Screening crystals of two elements by Debye temperature

Our target is a Debye temperature of 547.8 K, with a tolerance of 20.0 K, somewhere among 13 crystals of two elements. We calculate the candidates one by one with PET-OMat-S in UPET.

The table below lists the mean nearest-neighbour distance of every candidate, as known from earlier calculations.

| candidate | structure | mean nearest-neighbour distance (Å) |
|---|---|---|
| Fe3Si | Fm-3m | 2.416 |
| PtIr7 | Fmm2 | 2.726 |
| AgPb | P4/nmm | 3.011 |
| LaZn | CsCl type | 3.256 |
| LaBi3 | Cu3Au type | 3.551 |
| MnAl | P4/mmm | 2.623 |
| TiAs | rock salt | 2.597 |
| ScAl3 | Cu3Au type | 2.903 |
| Co3Ni2 | C2/m | 2.459 |
| MnFe3 | Pmm2 | 2.408 |
| Al2O3 | Fdd2 | 1.824 |
| Cd2Pt | antifluorite | 2.799 |
| In2Te5 | I4/m | 2.893 |

For crystals of two elements, earlier results suggest that the Debye temperature is mostly lower when the mean nearest-neighbour distance is larger. The choice of candidates follows this trend.

Our first calculation, for TiAs, gives a Debye temperature of 375.5 K. Since the value is too low, we pick MnFe3, whose mean nearest-neighbour distance is smaller at 2.408 Å. The calculation gives 593.6 K. From a straight line through the last two points, the target should lie near a mean nearest-neighbour distance of 2.448 Å. Among the remaining candidates, Co3Ni2 (2.459 Å) is closest, and it yields 487.4 K. The result is below the target. We move to a crystal with a smaller mean nearest-neighbour distance, Fe3Si at 2.416 Å, and obtain 539.5 K. That settles it after four runs: this crystal is the one we were looking for.